The question is at which share of Se replaced by S the band gap of CdSe (zinc blende) equals 0.65 eV, to within 0.03 eV. It is answered by PBEsol+D3(BJ) calculations carried out in GPAW. Runs are available only at the following settings: 0, 25, 50, 75 and 100 %.

At 75 %, the calculated value is 0.89 eV. Since the value exceeds the target and a single point gives no slope, a run at 50 % follows. Result: 0.74 eV. From a linear estimate the target lies at about 35 %. At 25 %, the nearest available setting, the value is 0.64 eV. The result agrees with the target of 0.65 eV within the tolerance. The search is complete after three runs.